The biaxial strain in the (0001) plane at which the maximum atomic spin moment of VMo3S8 (P-6m2) attains 0.53 μB, to within 0.01 μB, is to be determined. For this purpose, calculations are carried out with rev-vdW-DF2 using VASP 6.6.1. The settings open to calculation are restricted to -1.5, -0.75, 0, +0.75 and +1.5 %.

A first calculation is made at 0 %, giving 0.65 μB.

The value obtained is too high. To establish which way to go, a further run is carried out at +1.5 %, which yields 0.68 μB.

The last step went in the wrong direction, so the next run is made at -1.5 %, on the other side. It gives 0.53 μB.

This is within the tolerance, and the search ends.